At which biaxial strain in the (001) plane does the mean nearest-neighbour distance of HfO2 (P4_2/nmc) reach 2.061 Å, within 0.001 Å? This is answered by calculations with optB88-vdW in CP2K. We can perform runs at 0, +1, +2 and +3 %, but at no other settings.

We begin at 0 %, which yields 2.052 Å. So far the result is too low. It is known that stretching a crystal usually moves its atoms apart. The search therefore continues with +2 %, and the calculation returns 2.073 Å.

From the last two results a linear estimate of +0.9 % follows. The nearest available setting to this is +1 %, which gives 2.062 Å. This value satisfies the tolerance, so the protocol stops at this point.

The table below lists all runs described above, in the order in which they were carried out.

```json
[
  {"strain (%)": 0, "mean nearest-neighbour distance (Å)": 2.052},
  {"strain (%)": 2, "mean nearest-neighbour distance (Å)": 2.073},
  {"strain (%)": 1, "mean nearest-neighbour distance (Å)": 2.062}
]
```